This section searches 13 crystals that contain antimony for a density of 5.576 g/cm³, with a tolerance of 0.200 g/cm³. Each candidate is calculated in turn with r2SCAN using VASP.

The candidates and their known mean atomic mass are listed in the table below.

```
candidate              mean atomic mass (u)
B4SbAs5 (R3m)                          54.0
AlSb (P4/mmm)                          74.4
In2Au2SnSb (Amm2)                     144.0
ScPb2SbO6 (Fm-3m)                      67.7
AlIn3SbP3 (Pmm2)                       73.3
Ag2Sb2Te3Se (I4/mmm)                  115.1
Al7Sb2As5 (R3m)                        57.6
GeSb2Te2S2 (Imm2)                      90.8
MnPtSb (half-Heusler)                 123.9
NaCu4Sb2 (R-3m)                        74.4
Ti3Sb (Pm-3n)                          66.3
In2SbAs (P3m1)                        106.6
AlGa5Sb6 (C222)                        92.2
```

The choice of candidates is guided by earlier results for crystals that contain antimony, in which a higher mean atomic mass mostly coincides with a higher density. First, AlSb is calculated, giving a density of 4.840 g/cm³. Too low a value calls for a higher mean atomic mass, so GeSb2Te2S2 (90.8 u) follows. It gives 5.242 g/cm³. From a linear estimate, the target corresponds to a mean atomic mass of about 104.4 u. The search continues with In2SbAs, whose mean atomic mass of 106.6 u is nearest, and obtains 5.562 g/cm³. This is the crystal that was looked for, and the search ends.